To find the pressure at which SrTiO3 (cubic perovskite) has a lattice parameter a of 3.8466 Å (within 0.0060 Å), I ran a series of rSCAN calculations in VASP. It should be said that the calculations are restricted to 0, 5, 10 and 20 GPa.

At 5 GPa, the calculation gives 3.8761 Å.

Because pressure usually shortens the lattice parameters, and the current value is too high, the appropriate next step is 20 GPa. The run there gives 3.7973 Å.

Linearly, the target would be reached at about 10.6 GPa. The nearest setting available is 10 GPa, and it yields 3.8476 Å.

This lies within the tolerance, so the search ends here.